I looked for the biaxial strain in the (001) plane at which MnGe (P2_13) has a net spin moment per atom of 0.967 μB, within 0.004 μB. The runs used PBEsol in VASP 6.6.1. The calculations can only be done at -1.5, -0.75, 0, +0.75 and +1.5 %, so those are the values to pick from.

The starting point was 0 %, which gave 0.934 μB. That was below the target, and one run can't show the direction. A second run at +1.5 % gave 0.968 μB. This lies within the tolerance of the target. The search took two runs.